At which strain along [001] under uniaxial stress does the uniaxial stress of Fe3CoNiPd (Amm2) reach -0.97 GPa, within 0.20 GPa? Calculations with PBEsol in the unnamed plane-wave code answer this. For this question the available settings are -1.5, -0.75, +0.75 and +1.5 %. No other values can be computed.

A first run is made at +1.5 %. It gives 1.83 GPa. It is known that more stretching needs more tensile stress. As the value obtained so far is too high, the search moves to -0.75 %, and the result there is -0.85 GPa. This is within the tolerance of the target, so the search ends after two runs.